The target was a mean nearest-neighbour distance of 2.2687 Å for BaZrO3 (cubic perovskite), within 0.0004 Å, reached by varying the strain along [111] under uniaxial stress. The calculations used PBEsol in VASP 6.6.1. Runs were possible only at -2, -1, 0, +1 and +2 %.

At +2 %, the first run gave 2.2710 Å. The value so far was too high. Since stretching a crystal usually moves its atoms apart, the next run used 0 %, which gave 2.2689 Å. This was within the tolerance, and the search for 2.2687 Å ended after two runs.